Among 12 crystals of space group R3m that contain selenium, which has a band gap of 0.752 eV? We accept a deviation of 0.100 eV. The band gap comes from mBJ calculations in VASP, one candidate at a time. All crystal structures had been relaxed with r2SCAN before these calculations. The candidates and their known mean atomic mass are as follows.

```
candidate	mean atomic mass (u)
ZnCd4Se2S3	76.9
MgSe	51.6
BeCd3SeS3	65.2
Zn3BeSeS3	47.5
MgHgTeSe	107.9
Cd5Te4Se	115.1
Zn5Se4S	67.5
Zn3HgSeS3	71.5
Mg2SeS	39.9
HgPbTeSe	153.6
Cd5Se4S	91.0
CdPbTeSe	131.5
```

In crystals of space group R3m that contain selenium, a higher mean atomic mass tends to come with a smaller band gap. Earlier results show this, and it steers the next pick.

1. We start with BeCd3SeS3, which gives 2.759 eV.
2. We need to come down, so we choose Cd5Te4Se, whose mean atomic mass is higher, at 115.1 u. This gives 1.474 eV.
3. Assuming a straight line through the last two results, the target lies at a mean atomic mass of about 143.1 u. We pick HgPbTeSe, whose mean atomic mass of 153.6 u is closest, and get 0.617 eV.
4. Since the value is too low, the next candidate has a lower mean atomic mass. That is CdPbTeSe, with 131.5 u. Its result is 0.662 eV.

That matches the target of 0.752 eV. The search ends here.